The question is which strain along [100] under uniaxial stress brings the mean nearest-neighbour distance of HfTi2N3 (Immm) to 2.1482 Å, within 0.0010 Å. Calculations with PET-OMat-S in UPET answer it. Runs are possible only at -2.4, -1.2, 0, +1.2 and +2.4 %.

Run one is at 0 %. It gives 2.1419 Å.

So far the result is too low. Since stretching a crystal usually moves its atoms apart, the next setting is +1.2 %. It gave 2.1475 Å. The result lies within the tolerance. No further runs are needed.